### Finding the share of Al replaced by Ga at which Al4SbAs3 (P-43m) reaches a target Poisson's ratio

To locate the share of Al replaced by Ga at which Al4SbAs3 (P-43m) attains a Poisson's ratio of 0.2651 within 0.0010, we performed PBEsol calculations in VASP at several settings. Runs are available at 0, 25, 50, 75 and 100 % and at no other setting.

The search opens with a run at 0 %, which gives 0.2706. The extreme setting used in the first run produced a value that was too high, which leaves only one side of the range open. The run with 50 % follows and gives 0.2592.

Drawing a straight line through the two most recent results, we estimate that the target is reached near 24 %. We therefore run at 25 %, the closest available setting, and obtain 0.2649. Since this falls inside the tolerance, the search ends, after three runs in total.